The biaxial strain in the (001) plane at which Al3InO6 (Cm) reaches a set band gap

This section looks for the biaxial strain in the (001) plane that gives Al3InO6 (Cm) a band gap of 3.297 eV, within 0.010 eV. All runs use PBEsol in VASP. Calculations are available only at -1.6, -0.8, 0, +0.8 and +1.6 %.

The starting point is 0 %. There the value is 3.243 eV.

The target is higher than this. To learn which way to go, a second run is made at +0.8 %. It yields 3.176 eV.

The straight line through the last two points gives -0.64 %. The nearest possible setting is -0.8 %. There the value is 3.300 eV.

The tolerance is met. The search took three runs in total.